### A crystal with a chosen band gap among crystals that contain selenium

The goal here is to find, among 8 crystals that contain selenium, one with a band gap of 1.82 eV, within 0.08 eV. Candidates were calculated one after another with revPBE in Quantum ESPRESSO 7.5. Be aware that the structures were not relaxed with the same method. The relaxation was done earlier with PBEsol. The mean atomic mass of every candidate is already known and is listed below.

\begin{tabular}{lrr}
\hline
candidate & structure & mean atomic mass (u) \\
\hline
Mg2Zn2SeS3 & P3m1 & 44.32 \\
ZrSe2 & Pbcn & 83.06 \\
Ba2NiWSe6 & Fm-3m & 99.10 \\
Mg3TeSe2 & P3m1 & 59.74 \\
SrLi2TaNbSe7 & Cmmm & 77.35 \\
MgCdSeS & P3m1 & 61.94 \\
InAgSe2 & P3m1 & 95.16 \\
Bi2SeO2 & I4/mmm & 105.79 \\
\hline
\end{tabular}

Earlier data on crystals that contain selenium point the way here. Those with a higher mean atomic mass mostly show a smaller band gap.

The first candidate is InAgSe2, whose band gap comes out at 0.00 eV.

Since the value is too low, the next candidate should have a lower mean atomic mass. That is Mg3TeSe2, at 59.74 u, and it yields 1.85 eV.

The search is finished: this is the crystal that was sought, found after two runs.